Calculations with rev-vdW-DF2 (VASP) are used to find the share of Zr replaced by Pt that brings the density of ZrS2 (CdI2 type) to 3.9 g/cm³, within 0.2 g/cm³. Calculations are available only at the following settings: 0, 33.3, 66.7 and 100 %.

The first run, at 33.3 %, gives 4.9 g/cm³. Since the value is too high and its dependence on the setting is unknown, a second point at 100 % is calculated: 7.9 g/cm³. A straight line through the last two runs reaches the target at about 11 %. The nearest available setting, 0 %, gives 3.8 g/cm³. The target of 3.9 g/cm³ is thus reached within tolerance after three runs.